The question for Al3Ga2InP6 (Cm) is at which share of P replaced by N its volume per atom reaches 11.7 Å³, within 0.5 Å³. We answer it with PET-MAD-S 1.6 calculations in UPET. Runs exist for 0, 16.7, 66.7, 83.3 and 100 % and for no other settings, so the question has to be answered on this grid.

We start at 66.7 % and obtain 14.4 Å³.

The result is too high, but from one point we cannot yet see the direction. A second run at 0 % gives 21.3 Å³.

Drawing a straight line through the last two results, we expect the target near 93 %. We run the closest available setting, 100 %, and obtain 11.5 Å³.

With this value inside the tolerance, the search is complete after three runs.